The question is at which share of Al replaced by Ga the density of Al5InAs5P (Cm) reaches 4.958 g/cm³, within 0.060 g/cm³. I answer it with PET-OMat-S calculations in UPET. My calculations are restricted to the settings 0, 40, 60, 80 and 100 %, so I cannot evaluate any value in between.

At 0 %, the first calculation yields 3.784 g/cm³. Because the starting setting was already at the edge of the range and its result was too low, the search can only move in one direction. I take 40 % and obtain 4.260 g/cm³. A straight line through the last two runs reaches the target at about 99 %. The nearest available setting is 100 %, which gives 4.960 g/cm³. This is within the tolerance, so I stop here.